The pressure is sought at which the mean nearest-neighbour distance of CaTaFePbO6 (F-43m) reaches 2.14 Å, within 0.01 Å. This is answered by calculations with PET-OMat-S in UPET 0.3.1. Available settings: 0, 3, 6, 9 and 12 GPa. No other settings can be run.

The starting point is 9 GPa. There, 2.08 Å is found. The present value is too low. The side to search is set by a known relation: pressure usually brings the atoms closer together. Accordingly 6 GPa is used. It yields 2.10 Å. A straight line through the last two results points to about 0.0 GPa. The closest available setting, 0 GPa, gives 2.14 Å. This lies within the tolerance of the target. The search is finished after three runs.